For Re3N (P-6m2), the biaxial strain in the (11-20) plane is to be found at which the volume per atom equals 12.24 Å³ within 0.02 Å³. Runs are made with PET-OMAD-S in UPET. The available settings are restricted to 0, +1, +2 and +3 %.

The initial run is carried out at 0 % and gives 12.09 Å³. The current value being too low, the next setting is taken on the side indicated by the fact that stretching a crystal usually gives it more volume. At +2 %, 12.40 Å³ is found. The last two runs, joined by a straight line, put the target at roughly +1.0 %. The run is made at +1 %, the nearest available setting, and gives 12.24 Å³. The result agrees with the target, 12.24 Å³, to within the tolerance. The search is therefore stopped.